This search goes through 12 crystals of space group R3m, calculating one transverse speed of sound at a time with PET-OMat-S in UPET 0.3.1, until one comes within 0.070 km/s of 1.713 km/s. The following table shows the known mean atomic mass of each candidate.

| candidate | mean atomic mass (u) |
|---|---|
| AlGa3SbAs3 | 72.8 |
| Ge3C | 57.5 |
| TiCoRu3Si10 | 46.1 |
| AlIn3Sb3As | 101.5 |
| AlGaIn3Sb5 | 105.0 |
| GaBSbAs | 69.3 |
| TiNbMoC2 | 52.1 |
| CdSnAsP | 84.3 |
| HfMoCN | 75.1 |
| MgCd3HgS5 | 72.2 |
| Cu3AsSeS3 | 55.1 |
| Ca4SiGe7 | 58.1 |

For crystals of space group R3m, a higher mean atomic mass has mostly gone together with a lower transverse speed of sound in earlier results, and this helps us decide which candidate to try.

1. The first candidate is Ge3C, with a transverse speed of sound of 2.921 km/s.
2. Too high. The next choice is CdSnAsP, with a higher mean atomic mass of 84.3 u, and it yields 1.669 km/s.

The search ends here, as this crystal matches what we were looking for.